Which biaxial strain in the (010) plane brings FeNi6Pt (Pmm2) to the wanted volume per atom

At which biaxial strain in the (010) plane does FeNi6Pt (Pmm2) reach a volume per atom of 11.01 Å³, within 0.02 Å³? I worked this out with EAM calculations in LAMMPS. Only -1, 0, +1 and +2 % are available as settings for these runs.

I started at 0 %, which gave 11.12 Å³.

With the current value too high, and given that stretching a crystal usually gives it more volume, the sensible next step was −1 %. It produced 11.00 Å³.

With that, the target of 11.01 Å³ is met within the tolerance, and the search is done.